Target: a mean nearest-neighbour distance of 2.29 Å for AgGaS2 (I-42d), within 0.01 Å, reached by adjusting the thickness of a film with (110) faces. Each run is a PBE calculation in the unnamed code. The available settings are limited to 4.1, 6.1, 8.2 and 10.2 Å.

At 6.1 Å, the first result is 2.31 Å. This lies above the target. For a second point, the run at 10.2 Å gives 2.33 Å. Since the last step led away from the target, the search turns back. At 4.1 Å, the result is 2.29 Å. The target of 2.29 Å is met within the tolerance. The search is complete after three runs.